Which of 11 crystals that contain beryllium has a static permittivity of 11.16, within 0.20? To answer this, the static permittivity is calculated with PBEsol in the unnamed code for one candidate after another.

Earlier calculations give the band gap of each candidate, as listed below.

```
candidate           band gap (eV)
BeS (zinc blende)            2.91
BeO (P4_2/mnm)               7.09
ZnBeS2 (R3m)                 2.68
MgBe2As2 (P-3m1)             0.34
Be5CdTe6 (P31m)              1.93
Zn3Be2SeS4 (I-4m2)           2.71
Zn3Be2SeS4 (R3m)             2.06
BeTe (zinc blende)           1.84
Zn3BeSe4 (P-43m)             1.85
ZnBeTe2 (Pmc2_1)             1.58
ZnBe2Cd3Te6 (P1)             1.35
```

Since earlier results for crystals that contain beryllium mostly pair a larger band gap with a lower static permittivity, the band gap of each candidate serves as a guide to its static permittivity.

We start with Zn3Be2SeS4 (I-4m2), which gives 8.52.

This is too low, so the next candidate has a smaller band gap: ZnBe2Cd3Te6, whose band gap is 1.35 eV. It gives 11.03.

That value is close enough to 11.16, so this crystal is the one sought, found after two runs.